To find which of 10 crystals that contain boron reaches an elastic constant C13 of 60 GPa (within 2 GPa), candidates were run one by one with r2SCAN in VASP 6.6.1.

Earlier calculations give the formation energy for every candidate, as listed below.

```
candidate	structure	formation energy (eV/atom)
AlB2	P6/mmm	-0.0497
B2PN	P3m1	-0.3173
HfTaB2	P4/mmm	-0.6128
Al2BAsP2	I-4m2	-0.3511
ScB2	P6/mmm	-0.9008
GaB2As3	P3m1	-0.0166
BN	wurtzite	-1.3398
InBP2	R3m	0.0695
B3P2N	P3m1	-0.3194
BP	wurtzite	-0.4804
```

As earlier results for crystals that contain boron show, a higher formation energy usually means a lower elastic constant C13. Candidates are chosen with this in mind.

First up is ScB2, at 66 GPa.

That is too high, so a crystal with a higher formation energy is next: HfTaB2, with a formation energy of −0.6128 eV/atom. It gives 85 GPa.

HfTaB2 goes against the rule of thumb, showing that formation energy does not fully determine the result. Further candidates follow. With the result too high, the search moves to B2PN, whose formation energy is −0.3173 eV/atom, a higher value. It yields 54 GPa.

Linear estimate from the last two results: a formation energy of about −0.3745 eV/atom. The closest candidate left is Al2BAsP2, at −0.3511 eV/atom, which yields 68 GPa.

The value is above target. A higher formation energy should help, so B3P2N (formation energy −0.3194 eV/atom) was run next and gives 59 GPa.

Result within tolerance: B3P2N, with 59 GPa. Runs made: five runs.